The pressure is sought at which ZnTe (P6_422) has a mean nearest-neighbour distance of 2.6633 Å within 0.0050 Å. Each run is an r2SCAN calculation in VASP. The accessible settings are limited to 0, 2, 4, 6 and 8 GPa.

The search begins at 0 GPa, giving 2.6901 Å. With the value too high and given that pressure usually brings the atoms closer together, the next run uses 2 GPa. It gives 2.6606 Å. The result is within the tolerance, so the search stops here, after two runs.